Calculations with PBEsol in VASP are used to find at which share of Ge replaced by Sn the mean nearest-neighbour distance of GeBiSbSe4 (single layer) comes to 2.784 Å, within 0.002 Å. Runs could be performed at 0, 33.3, 66.7 and 100 % and at no other settings.

The first run, at 66.7 %, gives 2.792 Å. Since the value is too high and a single run gives no direction, a second one follows at 0 %, yielding 2.779 Å.

The last two runs, joined by a straight line, point to about 26 %. The closest available setting, 33.3 %, gives 2.785 Å. The result falls within the tolerance, which concluded the search.